Question: which number of layers brings the minimum direct gap of ZrS2 (CdI2 type) to 2.831 eV, within 0.010 eV? Method: HSE06@PBE in GPAW. All calculations start from structures that had been relaxed with PBE+D3(BJ). No setting other than 1, 2, 3 and 5 layers is open for a run.

The first run, at 3 layers, gives 2.769 eV. Too low. A single run cannot show the direction, so 2 layers is tried next. It gives 2.827 eV. The search ends here, after two runs. The result is within the tolerance.